Task: find the biaxial strain in the (110) plane at which the minimum direct gap of KNaNbSbO6 (F-43m) reaches 2.036 eV within 0.030 eV, using PBEsol calculations in GPAW 26.7.0. All structures had been relaxed with PBE first. The available settings are -1.5, 0, +1.5 and +3 %, and no others.

The first run, at 0 %, gives 2.261 eV. The value exceeds the target. A second run at -1.5 %, to find the direction, gives 2.466 eV.

A linear estimate puts the target at about +1.6 %, so +1.5 % is next and gives 2.016 eV. +1.5 % meets the target with 2.016 eV. Total: three runs.

The table lists every run above in order of execution.

| strain (%) | minimum direct gap (eV) |
|---|---|
| 0 | 2.261 |
| -1.5 | 2.466 |
| 1.5 | 2.016 |